A crystal of required maximum zone-centre phonon frequency without LO shift, sought among crystals that contain potassium

The 9 crystals that contain potassium considered here are calculated one at a time with PBE+D4 in CP2K, until one gives a maximum zone-centre phonon frequency without LO shift of 111.14 cm⁻¹ within 10.00 cm⁻¹.

Values of the volume per atom from earlier calculations are given for each candidate in the table below.

| candidate | volume per atom (Å³) |
|---|---|
| KBiS2 (R-3m) | 26.9 |
| K3Sb (Fm-3m) | 38.4 |
| KZnP (P6_3/mmc) | 24.2 |
| K2BrCl (P4/mmm) | 33.9 |
| KBiO2 (R-3m) | 17.7 |
| K3Ba (Fm-3m) | 70.6 |
| K3SbTe4 (I-43m) | 37.5 |
| Rb3K3Ag2O2 (P4mm) | 33.3 |
| CsK3 (Fm-3m) | 83.8 |

Among crystals that contain potassium, a larger volume per atom has mostly gone with a lower maximum zone-centre phonon frequency without LO shift in earlier results, and the choice is guided by this. The first calculation, for K3SbTe4, yields 176.94 cm⁻¹. The value lies above the target, so K3Sb, whose volume per atom of 38.4 Å³ is larger, is calculated next, giving 114.16 cm⁻¹. That result is within the tolerance, and this crystal is therefore the one sought.